This section determines the biaxial strain in the (0001) plane that brings the strain normal to the plane of LaNi5 (P6/mmm) to 0.786 % within 0.080 %. The calculations use LDA in CP2K. The setting must come from the list -1, -0.5, +0.5 and +1 %, as these are the only values at which a run is possible.

The first run, at -0.5 %, gives 0.401 %. So far the value is too low. Given that a crystal that is stretched in a plane usually gets thinner across it, the search turns to -1 %, where the calculation yields 0.794 %. The value falls within the tolerance, which concludes the search. An interpolation between the runs puts the exact value of 0.786 % near -0.990 %.